For Si3N4 (P31c), we look for the biaxial strain in the (0001) plane at which the in-plane stress comes to -7.0 GPa, within 0.7 GPa. Each run is a calculation with PET-OMAD-S in UPET. Calculations are available only at the following settings: -1.5, -0.75, +0.75 and +1.5 %.

The first run, at +0.75 %, gives 3.4 GPa. The value so far is too high. Since more stretching needs more tensile stress, the next setting should lie on the side this indicates, so we try -0.75 %. It gives -3.4 GPa. A straight line through the last two runs reaches the target at about -1.54 %. The nearest available setting is -1.5 %, which gives -6.9 GPa. This lies close enough to the target, and we stop here.